# Identification of a crystal of prescribed ionisation energy among sheets that contain molybdenum

An ionisation energy of 6.47 eV, within 0.08 eV, was sought among 9 sheets that contain molybdenum by calculating one candidate at a time with rev-vdW-DF2 in Quantum ESPRESSO.

Values of the band gap, obtained in earlier calculations, are available for all candidates and are listed below.

| candidate | form | band gap (eV) |
|---|---|---|
| MoSe2 | turned 180°, Se over a hollow | 1.269 |
| WMoSe4 | single layer | 1.504 |
| MoS2 | single layer | 1.744 |
| WMoBr4O4 | single layer | 0.967 |
| WMoTe4 | 3 layers | 0.898 |
| MoO3 | 3 layers | 1.714 |
| Hg2MoO4 | 2 layers | 1.986 |
| WMoS4 | single layer | 1.767 |
| MoTe2 | turned 180°, Te over a hollow | 1.084 |

In the search, use was made of the tendency, seen in earlier results for sheets that contain molybdenum, of a larger band gap to go mostly with a higher ionisation energy. First, MoTe2 was calculated, yielding an ionisation energy of 5.12 eV. This result is too low, so a candidate with a larger band gap was taken next: MoO3, with a band gap of 1.714 eV. It gave 8.67 eV. According to a linear estimate, a band gap of about 1.324 eV is required. The nearest candidate left is MoSe2, at 1.269 eV, which gave 5.41 eV. Drawing a straight line through the last two results gives a band gap of about 1.414 eV. Calculation of WMoSe4, the nearest remaining candidate at 1.504 eV, yielded 5.43 eV. The search for a crystal with a target of 6.47 eV ended without success. It was inferred from the results and from the guiding rule that the band gap of such a crystal should lie between 1.504 eV and 1.714 eV. No untried candidate was available in this range, and the closest result recorded was WMoSe4's, at 5.43 eV.